## A search among crystals of space group R3m that contain sulfur for a chosen band gap

In this section I look among 10 crystals of space group R3m that contain sulfur for one whose band gap is 0.405 eV, to within 0.060 eV. Each candidate was calculated in turn with PBEsol, using Quantum ESPRESSO 7.5. The following table summarises the formation energy of each candidate, taken from calculations carried out earlier.

```
candidate,formation energy (eV/atom)
Zn3Cd2Se4S,-0.625
Cd3Hg2Se3S2,-0.414
Hg7Se2S5,-0.178
Cd7Se2S5,-0.602
Zn7Se2S5,-0.769
Hg5TeSeS3,-0.146
YInS2,-1.426
NiS,-0.472
Be4CdS5,-0.927
Zn2Cd2SeS3,-0.654
```

Among crystals of space group R3m that contain sulfur, a higher formation energy has mostly gone together with a smaller band gap in earlier results, and I let this guide my choice.

The search starts with Hg7Se2S5. Its band gap is 0.000 eV. As the value is too low, I went on to Cd3Hg2Se3S2, whose formation energy of -0.414 eV/atom is lower. The calculation gives 0.000 eV. Too low. The next choice is therefore Zn2Cd2SeS3, with a lower formation energy of -0.654 eV/atom. Its result is 0.428 eV. This crystal is the one sought, and three runs were enough to find it.